Our goal is a bulk modulus of 46.80 GPa, within 4.00 GPa, among 12 crystals of two elements. We run MACE-MPA-0+D3(BJ) in MACE on one candidate at a time. The table below lists the volume per atom of each candidate, taken from earlier calculations.

<table>
<tr><th>candidate</th><th>structure</th><th>volume per atom (Å³)</th></tr>
<tr><td>HfO2</td><td>fluorite</td><td>10.7</td></tr>
<tr><td>ZnSe</td><td>wurtzite</td><td>22.9</td></tr>
<tr><td>ThS3</td><td>P2_1/m</td><td>24.3</td></tr>
<tr><td>InN</td><td>wurtzite</td><td>15.8</td></tr>
<tr><td>SiO2</td><td>P3_221</td><td>12.6</td></tr>
<tr><td>SnO2</td><td>Fd-3m</td><td>29.8</td></tr>
<tr><td>Bi2Te3</td><td>R-3m</td><td>33.9</td></tr>
<tr><td>As2Te3</td><td>C2/m</td><td>28.2</td></tr>
<tr><td>AlSb</td><td>zinc blende</td><td>28.9</td></tr>
<tr><td>SiO2</td><td>Fd-3m</td><td>17.2</td></tr>
<tr><td>BP</td><td>wurtzite</td><td>11.4</td></tr>
<tr><td>GaS</td><td>R-3m</td><td>22.1</td></tr>
</table>

We can use a trend from earlier results here. For crystals of two elements, those with a larger volume per atom mostly have a lower bulk modulus.

The first candidate is BP, and its bulk modulus comes out as 149.41 GPa.

Too high. We pick ZnSe, whose volume per atom is larger at 22.9 Å³, and obtain 66.63 GPa.

Drawing a straight line through the last two points, we expect the target near a volume per atom of 25.7 Å³. We pick ThS3 (24.3 Å³), the nearest remaining, and get 45.44 GPa.

This is the crystal we were looking for, so the search stops here.